# Crystals of space group Pnma: selection by mean nearest-neighbour distance

Goal: a mean nearest-neighbour distance of 2.167 Å, within 0.040 Å, among 13 crystals of space group Pnma. Method PBEsol, program unnamed, one crystal per run.

Known mean atomic mass for all candidates:

```
candidate  mean atomic mass (u)
CuAsS                      56.8
La3NbO7                    56.5
BaZrS3                     64.9
ZrVP                       57.7
Pt2Si                     139.4
InS                        73.4
PbF2                       81.7
CuSbS2                     62.4
LaSi                       83.5
Na2HIO                     38.0
Ru2Si                      76.7
V2GeO4F2                   30.7
CaPb2                     151.5
```

Among crystals of space group Pnma, those with a higher mean atomic mass have mostly had a larger mean nearest-neighbour distance in earlier results, so the search uses mean atomic mass as a guide.

1. Start with V2GeO4F2: 1.847 Å.
2. To bring the result up, CuSbS2 is calculated next, with a higher mean atomic mass of 62.4 u. It gives 2.318 Å.
3. Linear estimate: mean atomic mass about 52.2 u. Closest remaining candidate La3NbO7 (56.5 u): 2.147 Å.

Accepted as the crystal looked for. Total: three runs.